Goal: an effective hole mass of 0.61 mₑ, within 0.05 mₑ, among 10 crystals of space group R3m. Candidates are run singly with PBE in VASP. The table lists the minimum direct gap of every candidate, taken from earlier calculations.

```
candidate,minimum direct gap (eV)
NaYTeSe,2.222
Sc3GaInN5,1.749
Y2Sc4InN7,0.973
AlGa3In3P7,0.690
CsLiBrCl,4.213
Cd5Se4S,0.516
Al2GaB2N5,3.405
Zn4SnTeSe4,0.660
Y4CdAs4S,1.466
Al2In3As3P2,0.345
```

Earlier results for crystals of space group R3m show that those with a larger minimum direct gap mostly have a larger effective hole mass. This guides the choice of the next candidate. The search starts with Y4CdAs4S: effective hole mass is 1.77 mₑ. The value is too high. Al2In3As3P2, whose minimum direct gap is smaller at 0.345 eV, gives 0.10 mₑ. From a straight line through the last two points, the target lies at a minimum direct gap of roughly 0.687 eV. AlGa3In3P7, with 0.690 eV, comes closest and gives 0.19 mₑ. The result is below target. Next is Y2Sc4InN7, with a larger minimum direct gap of 0.973 eV, giving 0.65 mₑ. The result lies within the tolerance, so the search stops at this crystal.